## Matching a required minimum direct gap within a set of crystals of space group P6_422

Which of 8 crystals of space group P6_422 reaches a minimum direct gap of 5.7 eV within 0.1 eV? I address this with PBEsol calculations in GPAW, one candidate after another. The table gives the mean nearest-neighbour distance of every candidate, as obtained in earlier calculations.

```
candidate  mean nearest-neighbour distance (Å)
MgTe                                     2.810
SnO2                                     1.929
SiO2                                     1.625
TiO2                                     1.810
GeO2                                     1.754
CrSi2                                    2.458
ZnS                                      2.354
ZnTe                                     2.659
```

In earlier results for crystals of space group P6_422, candidates with a larger mean nearest-neighbour distance mostly showed a smaller minimum direct gap. I choose the next candidate accordingly.

1. I begin with GeO2 and find a minimum direct gap of 3.0 eV.
2. Since the value is too low, the next candidate should have a smaller mean nearest-neighbour distance. I take SiO2 (1.625 Å), which yields 5.7 eV.

This crystal matches the target of 5.7 eV within the tolerance, so it is the one I was looking for. The search took two runs.